To find which of 10 crystals of space group C222 came to a minimum direct gap of 3.333 eV, within 0.200 eV, candidates were calculated singly in VASP with r2SCAN. The crystal structures had been relaxed with PBEsol before these calculations. Below, the already known mean atomic mass is listed for every candidate.

```
candidate,mean atomic mass (u)
ZrTi3O8,30.23
Ti2SnO6,34.49
Ga6AsP5,54.01
Al5InSb6,81.69
ZrGe2O6,36.94
Hf2GeO6,58.40
SiC2O6,16.46
ZrSi2O6,27.04
HfSi2O6,36.74
Si2CO6,18.24
```

In earlier results for crystals of space group C222, those with a higher mean atomic mass tended to have a smaller minimum direct gap. Candidates were chosen with this in mind.

The search began with Al5InSb6, which gave 1.462 eV. To raise the value, Ga6AsP5 was calculated next, its mean atomic mass being 54.01 u and thus lower. The result was 1.786 eV. A candidate with a lower mean atomic mass was needed because the result was too low. ZrGe2O6, with 36.94 u, gave 4.900 eV. The search stopped at this point. Its guiding rule, applied to the results obtained so far, pointed to a mean atomic mass between 36.94 u and 54.01 u. No untried candidate had a mean atomic mass in that interval. The nearest value found was 1.786 eV, for Ga6AsP5.